# Which of the crystals of two elements has the wanted maximum zone-centre phonon frequency without LO shift

We look among 10 crystals of two elements for one with a maximum zone-centre phonon frequency without LO shift of 679.6 cm⁻¹, within 20.0 cm⁻¹. The maximum zone-centre phonon frequency without LO shift is calculated with WC in SIESTA, one candidate after another.

The table below gives the mean atomic mass of each candidate, which is known beforehand.

```
candidate	structure	mean atomic mass (u)
LiCd	Fd-3m	59.7
Ta2S5	I4/mmm	74.6
LiGa	Fd-3m	38.3
ZnNi	P4/mmm	62.0
WSi2	I4/mmm	80.0
GaSb	zinc blende	95.7
MgB2	P6/mmm	15.3
GeTe	R3m	100.1
RuO2	rutile	44.4
ZnSe	wurtzite	72.2
```

For crystals of two elements, earlier results indicate that the maximum zone-centre phonon frequency without LO shift is mostly lower where the mean atomic mass is higher. The choice of candidates follows this trend. Starting with ZnNi, we obtain a maximum zone-centre phonon frequency without LO shift of 265.9 cm⁻¹. To raise the value, the next candidate is MgB2, with a lower mean atomic mass, namely 15.3 u. Its result is 683.5 cm⁻¹. With this value inside the tolerance, the search is complete after two runs, and this crystal is the one sought.